Among 12 crystals that contain gallium, we look for an elastic constant C44 of 12.1 GPa, allowing 1.0 GPa. Candidates are calculated one after another with MACE-MPA-0 in MACE.

The table below lists the mean nearest-neighbour distance for every candidate, taken from earlier calculations.

```
candidate	structure	mean nearest-neighbour distance (Å)
Ga2In3AsP4	R3m	2.50
Al2GaB3As6	P3m1	2.21
LiGaC	P6_3/mmc	2.22
GaPd4Ge	P-6m2	2.60
AlGaPN	R3m	2.05
Al2Ga3InP3N3	P31m	2.08
Al2Ga4As5P	P3m1	2.46
AlGa3In4N8	P-4	2.01
Ga5As4P	R3m	2.45
Ga3As2P	P3m1	2.43
Al4Ga3As3P4	R3m	2.40
Ga4In2Au3	P-3m1	2.70
```

For crystals that contain gallium, earlier results suggest that the elastic constant C44 is mostly lower where the mean nearest-neighbour distance is larger, and the search follows this trend.

Al2GaB3As6 comes first, and its elastic constant C44 is 31.9 GPa. To bring the value down, the search moves to a larger mean nearest-neighbour distance and takes Ga3As2P (2.43 Å), which gives 34.1 GPa. For Ga3As2P, the value went the wrong way despite its mean nearest-neighbour distance, which shows that other factors matter too. The search goes on. To bring the value down, the search moves to a larger mean nearest-neighbour distance and takes Ga4In2Au3 (2.70 Å), which gives 11.3 GPa. This crystal is the one we were looking for, and the search ends here after three runs.